Searching crystals of space group Pm-3m for a given Debye temperature

Target: a Debye temperature of 426.60 K, within 8.00 K. Candidates: 9 crystals of space group Pm-3m. Each is calculated in turn with MACE-MPA-0, using MACE 0.3.16. From earlier calculations, the candidates have the following volumes per atom:

```
candidate,volume per atom (Å³)
YSc3N,19.8
Ba3SnO,33.2
Ba3PbO,33.9
Ba3GeO,31.4
Sc3InB,20.1
Cd4Se3S,23.0
LuSc3S4,18.2
Yb4S3O,20.4
NbO,12.8
```

Guide: among crystals of space group Pm-3m, earlier results link a larger volume per atom with a lower Debye temperature in most cases.

1. For Yb4S3O, the first candidate, the Debye temperature is 247.83 K.
2. Too low, so next a crystal with a smaller volume per atom: NbO, at 12.8 Å³. It gives 525.70 K.
3. Too high, so next a crystal with a larger volume per atom: LuSc3S4, at 18.2 Å³. It gives 423.14 K.

The search is over: this is the crystal sought. Total: three runs.